Calculations with LDA, performed with the unnamed code, are used to establish at which isotropic strain the shortest interatomic distance of TiO2 (rutile) comes to 1.880 Å within 0.002 Å. The settings open to calculation are restricted to -3, -2.4, -1.8, -1.2, -0.6 and 0 %.

The starting point is -1.2 %, for which 1.910 Å is found. Because the current result is too high and stretching the lattice lengthens the bonds, the search proceeds to -2.4 %. The value found there is 1.891 Å.

If the last two runs are joined by a straight line, the target is reached at about -3.09 %. The nearest setting that can be used is -3 %, where the value is 1.880 Å. Since this falls within the tolerance, the search is complete, three runs having been made.